At what pressure does TiAl (P4/mmm) reach a mean nearest-neighbour distance of 2.676 Å, to within 0.006 Å? Calculations with PBEsol in Quantum ESPRESSO 7.5 answer this. The runs are restricted to 0, 5, 10, 15 and 20 GPa. No other settings can be used.

A first calculation at 10 GPa yields 2.728 Å. As pressure usually brings the atoms closer together, and the result so far is too high, 15 GPa is tried next. It yields 2.701 Å. On a straight line through the two most recent points, the target would be met at about 19.6 GPa. The closest available setting, 20 GPa, gives 2.676 Å. That is within the tolerance, and the search is complete.